Question: at which pressure does the density of TiRu (CsCl type) reach 8.52 g/cm³, within 0.01 g/cm³? We answer this with PBE calculations in Quantum ESPRESSO. Runs are only possible at 0, 1.5, 3 and 4.5 GPa.

Run 1 is at 0 GPa and gives 8.46 g/cm³. The search stands at a value that is too low. It is known that pressure raises the density. Following that, the next setting is 3 GPa. It gives 8.58 g/cm³. From a linear estimate, the target lies at about 1.5 GPa. We pick 1.5 GPa, the nearest available setting, and get 8.52 g/cm³. That is within the tolerance of the target. The search ends here.